Which of 8 crystals that contain sulfur has a density of 4.310 g/cm³, within 0.200 g/cm³? The density is calculated with BLYP+D3 in VASP, one candidate at a time. For every candidate, the mean atomic mass is already known:

| candidate | structure | mean atomic mass (u) |
|---|---|---|
| HgS | zinc blende | 116 |
| TiS3 | P2_1/m | 36 |
| ZnS | wurtzite | 49 |
| TaS2 | CdI2 type | 82 |
| VS2 | CdI2 type | 38 |
| SnS2 | CdI2 type | 61 |
| PtS2 | CdI2 type | 86 |
| BaS | rock salt | 85 |

The choice of candidates draws on a trend seen in crystals that contain sulfur. There, a higher mean atomic mass mostly goes with a higher density.

First up is ZnS, with a result of 4.084 g/cm³. This is below the target. A candidate with a higher mean atomic mass should help, and SnS2 has one, at 61 u. Its result is 4.204 g/cm³. With 4.204 g/cm³, SnS2 is the crystal we were looking for. It took two runs to find it.